**Searching among crystals of three elements for a crystal with a chosen volume per atom**

This search looks among 14 crystals of three elements for a volume per atom of 10.46 Å³ within 0.50 Å³. Each candidate is calculated in turn with PBEsol in GPAW. The mean atomic mass is already known for each candidate and is listed below.

\begin{tabular}{lrr}
\hline
candidate & structure & mean atomic mass (u) \\
\hline
RbK2Cl3 & Immm & 45.00 \\
NiPtSi2 & Pmn2\_1 & 77.49 \\
VWN2 & P-6m2 & 65.70 \\
Ti2TaRu3 & P4/mmm & 96.65 \\
YAl8Ru4 & I4/mmm & 54.54 \\
Pd2SiGe & C222 & 78.39 \\
ZnAl2O4 & spinel & 26.19 \\
Cr3GaB4 & Pmmm & 33.62 \\
HfVNi2 & P4/mmm & 86.70 \\
Ti2AgPt & P4/mmm & 99.67 \\
ZrInNi4 & F-43m & 73.47 \\
FeCo2Pd & P2\_1/m & 70.03 \\
BaPbH6 & R-3m & 43.82 \\
SiGe10Pb & P1 & 80.13 \\
\hline
\end{tabular}

Guiding the choice is a rule from earlier results for crystals of three elements: a higher mean atomic mass mostly comes with a larger volume per atom. A first calculation on ZrInNi4 yields 13.26 Å³. Since the result is too high, VWN2 is chosen next for its lower mean atomic mass of 65.70 u, and it gives 9.31 Å³. Joining the last two results by a straight line gives a mean atomic mass of about 67.96 u. FeCo2Pd, with 70.03 u, is nearest among those left and yields 11.90 Å³. With three runs completed, the search comes to an end without finding the wanted crystal. Both the results and the rule behind the search point to a mean atomic mass between 65.70 u and 70.03 u. Among the candidates not yet computed, none has a value in that interval. The best result remains VWN2's, with 9.31 Å³.